## Finding the biaxial strain in the (100) plane at which Cd3HgTe4 (Cm) reaches a target density

Target: a density of 6.453 g/cm³ ± 0.020 g/cm³ for Cd3HgTe4 (Cm). Runs with Stillinger-Weber in LAMMPS 22 Jul 2025 vary the biaxial strain in the (100) plane until the target is met. Runs are possible only at -1, 0, +1 and +2 %.

A run at 0 % opens the search with 6.416 g/cm³.

The current result is too low. It is known that stretching a crystal usually lowers its density. This points to -1 %, which gives 6.496 g/cm³. The search ends without a match. The target of 6.453 g/cm³ lies between the results for -1 % and 0 %, two neighbouring settings, yet both miss by more than the tolerance. 0 % comes closest and gives 6.416 g/cm³. Linear interpolation puts the target at about -0.5 %.